You wanted to know which of the 13 crystals that contain bismuth has a density of 6.1 g/cm³, within 0.3 g/cm³. Since the density has to be calculated for one candidate at a time, I ran them one after another with PBE in VASP 6.6.1. The table below lists the mean atomic mass of each candidate, which was already known.

| candidate | mean atomic mass (u) |
|---|---|
| Ag3Au2Bi (R32) | 154.4 |
| Ca2FeMoBi4 (P-4m2) | 133.5 |
| Cu2SnBi (P-6m2) | 113.7 |
| HgSnBi2 (R3m) | 184.3 |
| AgAu2Bi (F-43m) | 177.7 |
| TiCuBi (P6_3/mmc) | 106.8 |
| Ca4BiSbO (Cmcm) | 72.4 |
| AlGaBiP (P1) | 84.2 |
| SrInBi (P6_3/mmc) | 137.1 |
| Y4NbBi2SbO14 (C2/m) | 55.1 |
| Ge2BiSb3Se8 (C222) | 96.5 |
| AgBi2 (R-3m) | 175.3 |
| NbBiO4 (Pmn2_1) | 61.0 |

The choice was guided by earlier results for crystals that contain bismuth, where those with a higher mean atomic mass mostly also have a higher density.

My first choice was AlGaBiP, and its density turned out to be 5.3 g/cm³.

That is too low, so next I took a crystal with a higher mean atomic mass: Ge2BiSb3Se8, whose mean atomic mass is 96.5 u. It gave 5.9 g/cm³.

This is therefore the crystal the search was meant to find, reached after two runs.